Using PBEsol in VASP, we searched for the pressure at which the lattice parameter b of TiRuS4 (Cmmm) equalled 7.801 Å within 0.010 Å. The available settings were 0, 2.5, 5, 7.5 and 10 GPa, and no calculations were made between or beyond them.

Starting at 0 GPa, we found 7.885 Å. The result so far was too high. Since pressure usually shortens the lattice parameters, the next run used 5 GPa, which gave 7.780 Å.

With the target between the values at 0 GPa and 5 GPa, the next setting was 2.5 GPa, in between. It gave 7.829 Å. The search stopped at the neighbouring settings 2.5 GPa and 5 GPa. Their results enclosed the target of 7.801 Å, yet neither came within the tolerance. Of the two, 5 GPa came closer, giving 7.780 Å. Interpolating in a straight line gave an estimate of about 3.9 GPa.